Searching indium-doped crystals for a target substitution energy

Question: which of 11 indium-doped crystals reaches a substitution energy of 0.724 eV, within 0.090 eV? I answer it one calculation at a time, with PBEsol in the unnamed code.

The change in volume per atom of every candidate is already known from earlier calculations. I list them here.

| candidate | crystal structure | defect | change in volume (%) |
|---|---|---|---|
| Ir5Sn7 | I4mm | In-doped, cell of 36 atoms | 0.0 |
| BaAu2SnS4 | C222_1 | In-doped, cell of 32 atoms | −1.7 |
| ZnS | P6_3mc | In-doped, cell of 32 atoms | 2.9 |
| ZnCu2SiSe4 | I-4 | In-doped, cell of 32 atoms | 2.7 |
| HfTi2WO8 | Pmm2 | In-doped, cell of 24 atoms | 4.6 |
| TaNbWSi6 | P2 | In-doped, cell of 36 atoms | 1.8 |
| TaGe2 | P6_222 | In-doped, cell of 27 atoms | 1.5 |
| SiGeSnN4 | Pm | In-doped, cell of 28 atoms | −0.2 |
| Cu2HgSnSe4 | I-42m | In-doped, cell of 40 atoms | −0.3 |
| AlAgHg2S4 | I-42m | In-doped, cell of 32 atoms | 0.9 |
| CdS | R3m | In-doped, −0.75% biaxial strain in the (111) plane, cell of 32 atoms | 0.8 |

For indium-doped crystals, I know from earlier results that the substitution energy is mostly higher when the change in volume per atom is larger. I pick candidates accordingly.

I start with In-doped Ir5Sn7. Its substitution energy comes out at 0.430 eV.

That is below the target. Next is In-doped CdS, with a larger change in volume per atom of 0.8 %. Result: 0.769 eV.

This crystal fits, which ends the search.